# Finding the pressure that gives RbScHf2O6 (Amm2) a target volume per atom

This page tracks a search for the pressure that brings the volume per atom of RbScHf2O6 (Amm2) to 13.36 Å³ within 0.03 Å³, with each run done in VASP 6.6.1 at the r2SCAN level. The settings open to us are 0, 2.5, 5 and 7.5 GPa, and no runs are possible in between.

A first run at 0 GPa comes out at 13.81 Å³. Our current value is too high. Physics points the way here: pressure lowers the volume per atom. Following that, we moved to 5 GPa and obtained 13.38 Å³. This meets the tolerance, and the search is finished.